# Identifying a crystal of suitable minimum direct gap among crystals that contain tin

This section searches 9 crystals that contain tin for a minimum direct gap of 5.20 eV, with a tolerance of 0.10 eV. Each candidate is calculated in turn with HSE06@PBE using GPAW. The structures were taken from an earlier relaxation with PBE.

The following table gives the known mean atomic mass of every candidate.

```
candidate,mean atomic mass (u)
Cs2Sn4Br5Cl5 (Cm),82.34
Cs2SnPbI6 (P4/mmm),135.31
SnSiO4 (I-4),35.13
K2MgSnO4 (F-43m),35.65
Cs2GeSnI6 (P4/m),121.86
LiSn2BiO6 (P4/mmm),54.93
SnSeS (I2_12_12_1),76.58
Li2ZnSnS4 (Pmn2_1),40.78
Sr3SnSe (P3m1),92.11
```

For crystals that contain tin, earlier results indicate that the mean atomic mass and the minimum direct gap mostly move in opposite directions: a higher mean atomic mass tends to accompany a smaller value of minimum direct gap. The choice of candidates follows this. The search starts with Cs2Sn4Br5Cl5, whose minimum direct gap comes out as 3.89 eV. The result lies below the target. The search therefore moves to LiSn2BiO6, whose mean atomic mass is lower at 54.93 u, and obtains 4.25 eV. Too low a value calls for a lower mean atomic mass, so SnSiO4 (35.13 u) follows. It gives 5.17 eV. This crystal fulfils the condition, which concludes the search.